## Screening crystals that contain hafnium by maximum zone-centre phonon frequency without LO shift

Which of 10 crystals that contain hafnium has a maximum zone-centre phonon frequency without LO shift of 187.81 cm⁻¹, within 20.00 cm⁻¹? You calculate the maximum zone-centre phonon frequency without LO shift for one candidate at a time with SevenNet-l3i5 in SevenNet. We start from known values. The next table gives the mean nearest-neighbour distance of each candidate from earlier work.

| candidate | structure | mean nearest-neighbour distance (Å) |
|---|---|---|
| SrCaHfPbO6 | F-43m | 2.2394 |
| Hf3Ti5N8 | P-4m2 | 2.1599 |
| Hf2SiSnO8 | I-4m2 | 1.8564 |
| Zr3Hf3AlGe | R-3 | 2.7775 |
| ZrHfPb2O6 | Amm2 | 2.1152 |
| HfSi2CN2 | P3m1 | 1.9875 |
| Hf2GeO6 | Immm | 2.1366 |
| HfZnIn2O6 | R-3 | 2.1115 |
| SrHf2PbO6 | I-42m | 2.2029 |
| HfRu2W | Pmmm | 2.7584 |

Past results for crystals that contain hafnium guide the search. In these crystals a larger mean nearest-neighbour distance mostly means a lower maximum zone-centre phonon frequency without LO shift. For Hf2SiSnO8, the first candidate, you obtain 912.47 cm⁻¹. Since the value exceeds the target, HfRu2W comes next, with a larger mean nearest-neighbour distance of 2.7584 Å. It gives 188.47 cm⁻¹. The value is close enough to 187.81 cm⁻¹, so this crystal is the answer.